For TiSiC2 (P3m1), the thickness of a film with (11-20) faces is sought at which the surface energy equals 2.157 J/m² within a tolerance of 0.002 J/m². The surface energy is calculated with PET-MAD-S 1.6 using UPET. Calculations are available only at 4.9, 6.5, 8.1 and 9.7 Å.

The first run, at 9.7 Å, gives 2.123 J/m². A value that is too low at the very edge of the range leaves only one direction open. Accordingly, 6.5 Å is tried next, with a result of 2.156 J/m². The value is thus close enough to the target of 2.157 J/m², and the search concludes.